This section determines the pressure at which MgCdSn2O6 (R3) has a minimum direct gap of 2.16 eV, to within 0.02 eV, using PBE calculations in VASP 6.6.1. I could run the calculations only at the following settings: 0, 4, 8 and 16 GPa.

I began at 0 GPa, which gave 1.70 eV. Since the first result, taken at the outermost setting, was too low, only one direction was left to explore. The next run used 4 GPa and returned 1.83 eV. According to a linear estimate, the target lies at about 14.2 GPa. The run at 16 GPa, as close to this as the settings allow, gave 2.16 eV. Since this value lies within the tolerance, no further runs were needed, and the search took three runs in total.